Picking a crystal by longitudinal speed of sound among crystals that contain sulfur

The goal is to find, among 11 crystals that contain sulfur, a crystal whose longitudinal speed of sound is 2.77 km/s to within 0.10 km/s. The longitudinal speed of sound was computed with PET-OMAD-S in UPET, candidate by candidate. These are the candidates, along with their mean atomic mass, which is already known:

| candidate | mean atomic mass (u) |
|---|---|
| Ba3Se2S (Immm) | 100 |
| Cd2TeS (Pmn2_1) | 96 |
| Ba2SnS3 (P-3m1) | 82 |
| Sr3PbS4 (Pm-3m) | 75 |
| NiS (R3m) | 45 |
| Hf2Sn2TeS7 (Cm) | 79 |
| LiGaSnS4 (I-4) | 46 |
| NaScS2 (R-3m) | 33 |
| Hg6Te3Se2S (P3m1) | 148 |
| BeS (zinc blende) | 21 |
| AlGa3Te2S4 (Cm) | 62 |

Earlier results for crystals that contain sulfur show that a higher mean atomic mass mostly goes with a lower longitudinal speed of sound, so that's a useful guide for picking the next candidate.

The first candidate is Sr3PbS4, and its longitudinal speed of sound comes out at 4.43 km/s. Too high. Moving to a higher mean atomic mass, the next candidate is Ba3Se2S (100 u), which gives 3.74 km/s. Going by a straight line through the last two results, the target sits at roughly 135 u in mean atomic mass. Next is Hg6Te3Se2S (148 u), the closest match left, at 2.78 km/s. This one meets the target of 2.77 km/s, so the search ends here after three runs.